Searching crystals of space group Cm that contain phosphorus for a given density

Problem: from 11 crystals of space group Cm that contain phosphorus, find a crystal with a density of 3.70 g/cm³ (tolerance 0.10 g/cm³). The density is computed with LDA in CP2K 2026.2 for one candidate at a time.

The mean atomic mass of each candidate is known beforehand. The values are:

```
candidate	mean atomic mass (u)
Al7As2P3N2	33
Ti2As3P2Cl3	49
Ti2As3P2I3	76
Al3B3PN5	18
Ti2As3P2Br3	62
Al5BP3N3	23
AlGa3InAs3P2	64
Al3Ga2As2P3	46
In2AsP	84
AlIn4As3P2	77
Al5GaSb2P4	48
```

The choice is guided by a trend seen in earlier results for crystals of space group Cm that contain phosphorus: where the mean atomic mass is higher, the density is mostly higher.

The first candidate is AlGa3InAs3P2. Its density comes out as 4.77 g/cm³. The result is above the target. The next candidate should have a lower mean atomic mass, and Al3Ga2As2P3 (mean atomic mass 46 u) gives 3.69 g/cm³. In total two runs were needed, and the crystal found is Al3Ga2As2P3, with 3.69 g/cm³.